We search 9 crystals that contain aluminium for one with a band gap of 1.50 eV, within 0.10 eV. One candidate at a time is calculated with SCAN in VASP 6.6.1. The crystal structures were relaxed beforehand with a different method, r2SCAN.

For every candidate, the mean atomic mass is already known. It is listed in the table below.

| candidate | mean atomic mass (u) |
|---|---|
| LaLuAl2O6 (I-42m) | 46.38 |
| TaAlAgRu (F-43m) | 104.22 |
| GaAlAs2 (Pmn2_1) | 61.64 |
| AlGa2AsN2 (C222_1) | 44.89 |
| AlGaAg2Se4 (I-4) | 78.54 |
| Al3Ga2In3P8 (Cm) | 50.79 |
| Al5B2N7 (R3m) | 18.18 |
| Al3Ga2Sb5 (Imm2) | 82.92 |
| TaAlO4 (Cmc2_1) | 45.32 |

Earlier results for crystals that contain aluminium show that those with a higher mean atomic mass mostly have a smaller band gap. This rule guides the choice of the next candidate.

The first candidate is TaAlAgRu. Its band gap comes out as 0.00 eV.

To raise the result, we choose a lower mean atomic mass. The candidate Al3Ga2Sb5 (82.92 u) gives 0.93 eV.

From the last two results, a straight line points to a mean atomic mass near 69.87 u. GaAlAs2 is nearest among those left, with 61.64 u, and gives 1.52 eV.

This result is within the tolerance, so this is the crystal being sought.